Using PBEsol in VASP, we search for the biaxial strain in the (001) plane at which the density of W3MoO12 (I4mm) equals 6.317 g/cm³ to within 0.020 g/cm³. The only settings at which we can run the calculation are -2.4, -1.2, 0, +1.2 and +2.4 %.

Our first run is made at 0 % and returns 6.252 g/cm³. To correct a value that is too low, we use the fact that stretching a crystal usually lowers its density. It points to -1.2 % as the next setting, for which we find 6.330 g/cm³. That falls within the tolerance, so no further runs are needed, and the search is complete after two runs. To reach exactly 6.317 g/cm³, interpolation between the runs indicates a setting of about -1.00 %.